Target: a lattice parameter a of 4.318 Å for LiF (rock salt), with a tolerance of 0.100 Å. The setting to vary is the share of Li replaced by Ag, and the calculations use PBEsol in Quantum ESPRESSO. The settings available for the runs are 0, 25, 50 and 100 %, and no others.

At 100 %, the first result is 4.887 Å. The value from the first run, made at the extreme setting, is too high. With only one direction left, we take 25 % next. The result is 4.498 Å. Right direction, but still short. Going on to 0 % gives 4.007 Å. The target of 4.318 Å lies between the results for 0 % and 25 %, which are neighbouring settings, but neither result is within the tolerance. The closest is 25 %, with 4.498 Å. A straight line between the two results reaches the target at about 16 %.

Here is every run from the steps above, listed in the order we made them.

```json
[
  {"share replaced (%)": 100, "a (Å)": 4.887},
  {"share replaced (%)": 25, "a (Å)": 4.498},
  {"share replaced (%)": 0, "a (Å)": 4.007}
]
```